## Identifying which of the crystals of three elements meets a set elastic constant C11

Among 15 crystals of three elements, a crystal with an elastic constant C11 of 324 GPa, within 10 GPa, was sought. Candidates were calculated one after another using PET-OMAD-S in UPET 0.3.1. Earlier calculations had already given volume per atom for every candidate. These values are listed below.

| candidate | structure | volume per atom (Å³) |
|---|---|---|
| AlIn3Sb4 | P-43m | 33.08 |
| TiAlN2 | P-4m2 | 11.25 |
| Mg6AsP3 | R-3m | 21.80 |
| YSc3As4 | R-3m | 20.79 |
| RuWSi | half-Heusler | 15.94 |
| RuWGe2 | Heusler | 14.31 |
| MgTi3B8 | P6/mmm | 8.58 |
| LiPd2Si | Heusler | 12.62 |
| GaMoSi | P3_212 | 14.04 |
| CaTiO3 | cubic perovskite | 11.32 |
| GaAuBi2 | P4/mmm | 23.85 |
| YSc3P4 | R-3m | 19.05 |
| NaHgP | P6_3mc | 25.11 |
| HfSnTe4 | I-4 | 35.75 |
| In2HgSe4 | I-4 | 28.23 |

For crystals of three elements, earlier results indicated that elastic constant C11 mostly fell as volume per atom rose, with a larger volume per atom giving a lower elastic constant C11. Candidates were chosen accordingly.

HfSnTe4 was calculated first and gave 21 GPa. The value was too low. The search moved to a smaller volume per atom with YSc3P4 (19.05 Å³), which gave 169 GPa. To bring the value up toward the target, TiAlN2 was taken next for its smaller volume per atom of 11.25 Å³. The result was 329 GPa. With a result within the tolerance around the target of 324 GPa, this crystal was taken as the match after three runs.